Target: a minimum direct gap of 5.458 eV ± 0.200 eV, sought among 12 crystals of space group Cmcm. Each candidate is a separate PBE0@PBE calculation in GPAW. Before these calculations, all geometries had been optimised using PBEsol. The mean atomic mass of each candidate is already known and is listed below.

| candidate | mean atomic mass (u) |
|---|---|
| NaMgF3 | 21 |
| BaZnSO | 63 |
| CsAuSe | 136 |
| Li4SiO4 | 13 |
| CsAgCl2 | 78 |
| CsAuO | 115 |
| Hf3N2O3 | 76 |
| Li4PbO4 | 33 |
| NaClO4 | 20 |
| MgGeO3 | 29 |
| MgSO4 | 20 |
| Li4GeO4 | 18 |

Earlier results for crystals of space group Cmcm show that those with a higher mean atomic mass mostly have a smaller minimum direct gap, and this guided the choice of candidates.

A first calculation for NaClO4 returns 8.810 eV. To bring the value down, a candidate with a higher mean atomic mass is needed. CsAgCl2, whose mean atomic mass is 78 u, gives 5.055 eV. Taking the last two results as points on a straight line places the target at a mean atomic mass near 72 u. With 76 u, Hf3N2O3 is the nearest remaining candidate. It gives 5.581 eV. The search ends with this crystal, whose result is within the tolerance.